Dependence of the density of PbTe (rock salt) on pressure

The aim was to find the pressure at which the density of PbTe (rock salt) reached 8.10 g/cm³, within 0.02 g/cm³. This was determined by calculations with r2SCAN in GPAW 26.7.0. Runs were possible only at the following settings: 0, 0.5, 1, 1.5 and 2 GPa.

At 1 GPa, the initial calculation yielded 8.19 g/cm³. The current value was too high, and because pressure raises the density, the search turned to the side this implied. At 0.5 GPa the result was 8.10 g/cm³. The value was within the tolerance, so the search concluded after two runs.